Screening crystals of two elements for a wanted mean nearest-neighbour distance

For a set of 14 crystals of two elements, the task is to find one with a mean nearest-neighbour distance of 2.30 Å, within 0.06 Å. Candidates are calculated one by one with r2SCAN+rVV10 in VASP.

The candidates and their known mean atomic masses are listed in the table.

```
candidate            mean atomic mass (u)
InS (R-3m)                             73
PtO2 (CdI2 type)                       76
ReCl6 (R-3)                            57
FeCl2 (CdI2 type)                      42
ZnPt3 (Cu3Au type)                    163
P2O3 (Fd-3m)                           22
Na2O (antifluorite)                    21
RuSe2 (Pnnm)                           86
CsF (rock salt)                        76
TaW3 (Ama2)                           183
PbTe (rock salt)                      167
HC (P-3m1)                              7
BaPd5 (P6/mmm)                        112
Bi2Te3 (R-3m)                         160
```

The choice was guided by earlier results for crystals of two elements, among which those with a higher mean atomic mass mostly also have a larger mean nearest-neighbour distance.

For the first candidate, RuSe2, the result is 2.46 Å.

Too high, so a crystal with a lower mean atomic mass is tried: InS, at 73 u, which gives 2.52 Å.

Contrary to the rule of thumb, the result for InS is further from the target. This means the mean atomic mass is not all that counts, and another candidate is needed. Since the value is too high, the next candidate is ReCl6, with a lower mean atomic mass of 57 u. Its result is 2.28 Å.

This crystal meets the target within the tolerance, which ended the search after three runs.